The aim was to find which of 13 crystals of four elements has a minimum direct gap of 2.41 eV to within 0.20 eV. Candidates were calculated one after another with GPAW 26.7.0 at the r2SCAN level. Values of the mean nearest-neighbour distance are available from earlier calculations for all candidates and are collected in the following table.

```
candidate,structure,mean nearest-neighbour distance (Å)
AlGaCu2O4,P-3m1,1.887
Si2GeCO8,C2,1.538
Ca2TaBiO6,Amm2,2.002
SrAl2B2S7,R32,1.994
Ti2SnPbO6,P4mm,1.964
Zn2PHO5,P-1,1.513
Al3BP2N2,P-4m2,1.960
Sc2GeTe3Se,Imm2,2.799
YScSi2O7,C2,1.731
Ba2ScNbO6,P4/mmm,2.172
BaNa3LuSe4,P-43m,2.835
MgCu2GeSe4,I-42m,2.429
Zn2HgTe2Se,I-4m2,2.604
```

The choice of the next candidate was based on earlier results for crystals of four elements, according to which a larger mean nearest-neighbour distance is mostly accompanied by a smaller minimum direct gap.

For YScSi2O7, the first candidate, the minimum direct gap was calculated as 5.54 eV. The result lay above the target. Accordingly, a candidate with a larger mean nearest-neighbour distance was selected, namely MgCu2GeSe4 (2.429 Å), which gave 0.45 eV. According to a linear estimate, the target corresponded to a mean nearest-neighbour distance of about 2.160 Å. The next candidate was Ba2ScNbO6 (2.172 Å), which gave 1.07 eV. The value being below the target, the next candidate was Al3BP2N2, which has a smaller mean nearest-neighbour distance (1.960 Å). It gave 0.83 eV. The result for Al3BP2N2 moved away from the target, contrary to the rule of thumb, which indicates that the mean nearest-neighbour distance is not the only factor. The search was nevertheless continued. As the value was too low, AlGaCu2O4 was taken next because of its smaller mean nearest-neighbour distance of 1.887 Å. A value of 2.53 eV was obtained. This crystal matches the target of 2.41 eV within the tolerance and was accordingly taken as the result of the search.